To find which of 10 films that contain phosphorus reaches an electron affinity of 1.75 eV (within 0.07 eV), I calculated candidates one after the other using PBEsol in Quantum ESPRESSO 7.5.

From calculations done before, the band gap of each candidate is as follows:

```
candidate       crystal structure    film  band gap (eV)
MgZnPI(11-20)                P3m1   6.4 Å            1.6
Li4PC2N3(110)                Amm2   6.0 Å            3.0
Al2GaAs2P(010)               Imm2  11.9 Å            1.0
In2CuPS2(100)               I-4m2   4.0 Å            0.8
Mg3P2(111)                  Pn-3m   6.9 Å            1.4
SrCaPCl(110)               P4/mmm   9.1 Å            0.7
ZnSnP2(110)                 I-42d   7.9 Å            0.6
In5As2P3(100)               I-4m2   8.4 Å            1.0
Al2SbP(11-20)                 R3m  18.5 Å            0.3
Al3SbAsP(010)                  Cm   6.1 Å            0.1
```

Among films that contain phosphorus, a larger band gap has mostly gone with a smaller electron affinity in earlier results. That steered which candidate I picked next.

MgZnPI(11-20) came first and gave 3.62 eV. Since the result was too high, I moved to a crystal with a larger band gap, Li4PC2N3(110) (3.0 eV), and got 1.70 eV. Since this is within the tolerance, this crystal is the answer, found after two runs.